Among 9 films that contain strontium, we look for one with an ionisation energy of 5.21 eV, within 0.10 eV. Each candidate is calculated in turn with PBEsol in CP2K 2026.2. Before these calculations, the crystal structures had been relaxed with r2SCAN. The candidates and their band gaps, as found in earlier calculations, are these:

```
candidate	crystal structure	film	band gap (eV)
BaSrCa2Sb2O(100)	I4mm	4.8 Å	0.88
Sr3CrN3(0001)	P6_3/m	10.4 Å	0.29
Sr2ZrTiO6(100)	I4/m	8.4 Å	2.90
Sr3P4(010)	Fdd2	8.6 Å	0.99
SrZrO3(001)	Pnma	5.8 Å	3.38
RbSrCO3F(11-20)	P-6m2	13.2 Å	3.63
SrCaCu2P2(11-20)	P-3m1	8.0 Å	0.69
Sr2HfSiO6(110)	Fm-3m	10.9 Å	1.42
SrCaSb(100)	I4/mmm	4.8 Å	0.34
```

Among films that contain strontium, a larger band gap has mostly gone with a higher ionisation energy in earlier results, and the search uses this. Starting with Sr2ZrTiO6(100), we obtain an ionisation energy of 6.17 eV. This is too high, so a crystal with a smaller band gap is next: Sr2HfSiO6(110), with 1.42 eV. It gives 5.29 eV. Its value matches the target of 5.21 eV within the tolerance, so this is the crystal the search looked for.